Among 10 crystals of three elements, one is sought whose band gap equals 0.322 eV to within 0.020 eV. Candidates are calculated one by one with RPBE in GPAW. The structures used here are those obtained by relaxation with PBE.

The table gives the known mean atomic mass for every candidate.

| candidate | mean atomic mass (u) |
|---|---|
| InCo2Cu (P3m1) | 74 |
| Zn2SeO (Cmmm) | 56 |
| YIn3N4 (Cmmm) | 61 |
| Al2SbP (F-43m) | 52 |
| TiSiC2 (P6_3mc) | 25 |
| GaAlSb2 (P3m1) | 85 |
| GeSeS (Imma) | 61 |
| MoSO (half-Heusler) | 48 |
| BiFeO3 (R3c) | 63 |
| SrNbO3 (I4/mcm) | 46 |

Previous results for crystals of three elements relate the two properties. Those with a higher mean atomic mass mostly have a smaller band gap, and this directs the choice. The search starts with TiSiC2, which gives 1.038 eV. The result exceeds the target. The next candidate should have a higher mean atomic mass, and YIn3N4, at 61 u, is chosen. It yields 0.000 eV. The result falls short of the target. The next candidate should have a lower mean atomic mass, and MoSO, at 48 u, is chosen. It yields 0.408 eV. A linear estimate places the target at a mean atomic mass of about 51 u. Among those not yet calculated, Al2SbP comes closest with 52 u. It yields 0.396 eV. To bring the value down, a candidate with a higher mean atomic mass is taken: Zn2SeO, at 56 u. The result is 0.315 eV. The target was 0.322 eV. This crystal meets it within the tolerance, so the search stops here.